### Matching a wanted band gap within crystals of four elements

PBEsol calculations in ABINIT, one candidate at a time, are used to find which of 14 crystals of four elements has a band gap of 1.97 eV to within 0.10 eV.

The candidates and their formation energies, as found in earlier calculations, are as follows.

| candidate | formation energy (eV/atom) |
|---|---|
| Na2Li2SO (R-3m) | -1.132 |
| BaSrCu4O4 (I-4m2) | -1.362 |
| Zn2HgTeS2 (P3m1) | -0.415 |
| Al2Ga3InN6 (Cm) | -0.786 |
| PbSbAsO6 (P-31c) | -1.363 |
| KSrTi2O6 (P4/mmm) | -2.812 |
| Zr2Ge2PbC (I-4m2) | 0.052 |
| Sr2CaWO6 (Pmmn) | -2.833 |
| HfWSiC (R3m) | -0.363 |
| ScNbGe2O8 (I-4m2) | -2.367 |
| Ga3AsPN (P3m1) | -0.185 |
| Y3BiS2O4 (Amm2) | -2.616 |
| Hg6Sn2TeSe7 (Pm) | -0.223 |
| Zn2Al3GaO8 (R-3m) | -2.497 |

In earlier results for crystals of four elements, formation energy and band gap mostly move in opposite directions: a higher formation energy goes with a smaller band gap. The next candidate is chosen on that basis.

First candidate: Zn2Al3GaO8, band gap 3.60 eV. To bring the value down, Na2Li2SO is chosen for its higher formation energy (-1.132 eV/atom). Result: 1.84 eV. Linear estimate: target near formation energy -1.233 eV/atom. BaSrCu4O4, at -1.362 eV/atom, is closest among those left and gives 1.51 eV. BaSrCu4O4 does not follow the trend in formation energy and moves away from the target. Proceeding with the remaining candidates. To bring the value up, PbSbAsO6 is chosen for its lower formation energy (-1.363 eV/atom). Result: 2.00 eV. This crystal meets the target within the tolerance. The search stops here.